**An elastic constant C11 to order: choosing from crystals of three elements**

The task: find among 12 crystals of three elements one whose elastic constant C11 is 205 GPa, within 10 GPa. I worked through the candidates one at a time with SevenNet-0 in SevenNet 0.13.0.

Earlier calculations already give the mean nearest-neighbour distance of each candidate, and I have collected them in the table below.

| candidate | structure | mean nearest-neighbour distance (Å) |
|---|---|---|
| In6AsP5 | P3m1 | 2.577 |
| KPbAs | P4_2/mmc | 2.986 |
| ZnCuSi | P-62m | 2.440 |
| HfSnO3 | cubic perovskite | 2.244 |
| Ta2SeC | P-6m2 | 2.397 |
| GeSn6C5 | P3m1 | 2.251 |
| HfSi3C4 | P3m1 | 1.912 |
| GaAgO2 | R-3m | 2.050 |
| HfWN | P31m | 2.158 |
| Nb3MoN4 | P-6m2 | 2.196 |
| AgAu2Sn3 | R-3c | 2.889 |
| LaGdO3 | P3m1 | 2.367 |

For crystals of three elements, earlier results show a clear tendency: a larger mean nearest-neighbour distance mostly comes with a lower elastic constant C11. I let this guide the choice. The search opens with LaGdO3, whose elastic constant C11 turns out to be 191 GPa. Since the value is too low, I chose GeSn6C5, with a mean nearest-neighbour distance of 2.251 Å, which is smaller. The result is 208 GPa. This is the crystal I was looking for, and the search ends after two runs.